For W2Si3Ge (Amm2), the biaxial strain in the (001) plane is sought at which the density equals 10.553 g/cm³ within a tolerance of 0.020 g/cm³. The calculations are done with PET-MAD-S 1.6 in UPET 0.3.1. A run may be performed at each of the settings 0, +0.8, +1.6 and +2.4 %, but at no other setting.

A first run is made at +1.6 %. It gives 10.283 g/cm³.
It is known that stretching a crystal usually lowers its density. As the value so far is too low, the next setting lies on the side this indicates, and the run at +0.8 % gives 10.417 g/cm³.
Drawing a straight line through the last two points puts the target near -0.01 %. The next run is therefore made at 0 %, the nearest available setting, and gives 10.550 g/cm³.
This result is acceptable within the tolerance, which ends the search.